The aim is to find, among 9 crystals of space group Pmma, one with a Fermi velocity of 4.57 ×10⁵ m/s, to within 0.04 ×10⁵ m/s. The Fermi velocity is calculated with PBE in CP2K, one candidate at a time.

The volume per atom of each candidate, from earlier calculations, is listed below.

| candidate | volume per atom (Å³) |
|---|---|
| IrW | 15.05 |
| NbCd | 19.53 |
| PtW | 15.46 |
| NbHg | 19.51 |
| NbRh | 16.12 |
| CuW | 14.13 |
| NbIr | 16.18 |
| PtMo | 15.48 |
| NbAg | 17.80 |

For crystals of space group Pmma, earlier data link a larger volume per atom to a lower Fermi velocity in most cases, and this steers the selection. Candidate one is NbHg: 3.21 ×10⁵ m/s. The result falls short, so a smaller volume per atom is tried: NbRh, at 16.12 Å³, gives 3.91 ×10⁵ m/s. As the value is below the target, CuW is chosen next for its smaller volume per atom of 14.13 Å³. It yields 4.56 ×10⁵ m/s. That matches the target of 4.57 ×10⁵ m/s within the tolerance, so this is the crystal looked for, found after three runs.